**Which share of Ti replaced by V gives TiFe (CsCl type) the lattice parameter c I wanted**

The question is at which share of Ti replaced by V the lattice parameter c of TiFe (CsCl type) reaches 5.062 Å, within 0.006 Å. I answered it with PBEsol calculations in GPAW 26.7.0. For this I'm restricted to runs at 0, 33.3, 66.7 and 100 %.

At 33.3 % the first calculation gives 5.016 Å. This is below the target, but one run isn't enough to know where to go, so the second run was at 66.7 %, giving 4.980 Å. Wrong direction. Going to 0 %, on the other side, gives 5.062 Å. That falls inside the tolerance, and the search took three runs in total.